**Finding the biaxial strain in its plane that gives InSiTe3 (single layer) a chosen film height**

At which biaxial strain in its plane does InSiTe3 (single layer) reach a film height of 3.71 Å, within 0.01 Å? We determine this by LDA calculations with GPAW. For this question, only the settings -3, -1.5, 0, +1.5 and +3 % are open to us in the runs.

Run 1 is made at 0 %. Result: 3.75 Å.
The value is above the target. A single run does not show the direction, so we try +1.5 % next and obtain 3.71 Å.
With this, the target of 3.71 Å is met within the tolerance, and the search stops.